**Which of the crystals that contain boron has the wanted bulk modulus**

Search among 11 crystals that contain boron for a bulk modulus of 268 GPa, tolerance 8 GPa. Each candidate run separately with PET-OMat-S in UPET 0.3.1.

Formation energy of the candidates, from earlier calculations:

| candidate | structure | formation energy (eV/atom) |
|---|---|---|
| ScPb3B3 | R3m | 0.61 |
| GaInBN3 | Imm2 | −0.14 |
| In2B2SbAs2P | Pmm2 | 0.24 |
| Ga2BSbAs2 | P3m1 | −0.05 |
| ZrTi2NbB8 | Cmmm | −0.94 |
| AlMo2B2 | Cmmm | −0.46 |
| FeNi3B4 | Pm | −0.27 |
| MnCoB2 | I-4m2 | −0.44 |
| B6Sb5As | P3m1 | 0.35 |
| Li2YB2C | I4/mmm | −0.21 |
| CoNi2PtB2 | Fmm2 | −0.18 |

Among crystals that contain boron, earlier results link a higher formation energy to a lower bulk modulus in most cases. The choice follows this. Started with ScPb3B3. Got 46 GPa. Too low a result points to a lower formation energy, and MnCoB2, at −0.44 eV/atom, is calculated next, yielding 280 GPa. The value is too high. With a higher formation energy of −0.27 eV/atom, FeNi3B4 is next and gives 263 GPa. This is the one. We stop here.